# Target minimum direct gap for ZrS2 (single layer): search over strain along a shortest lattice vector under uniaxial stress

Goal: a minimum direct gap of 2.03 eV for ZrS2 (single layer), within 0.01 eV, by varying the strain along a shortest lattice vector under uniaxial stress. All runs use r2SCAN+rVV10 in VASP. The structures were relaxed beforehand with r2SCAN. Only the settings 0, +1, +2 and +4 % are available for runs.

The search starts at +4 % with a result of 1.78 eV.
The first run used an end of the available range and gave a value below the target. Only settings on one side remain, so +2 % is run next. It gives 1.90 eV.
From a straight line through the last two results, the target lies near -0.2 %. At 0 %, the closest available setting, the result is 2.03 eV.
The result lies within the tolerance of the target, and the search stops after three runs.

The complete list of runs, in chronological order, is as follows.

```
strain (%),minimum direct gap (eV)
4,1.78
2,1.90
0,2.03
```